The question was at which pressure the lattice parameter a of ScAl2InN4 (P3m1) would reach 3.2730 Å, within 0.0030 Å, and we answered it with r2SCAN calculations in the unnamed code. Only the settings 0, 3, 6 and 9 GPa are admissible for the calculations.

We started at 0 GPa and got 3.3086 Å. Since pressure usually shortens the lattice parameters, and our value was too high, we went to 3 GPa next. It came out at 3.2895 Å. We drew a straight line through the last two points, which hit the target near 5.6 GPa. We ran at 6 GPa, the closest setting we had, and got 3.2717 Å. So we had hit the target within the tolerance and stopped.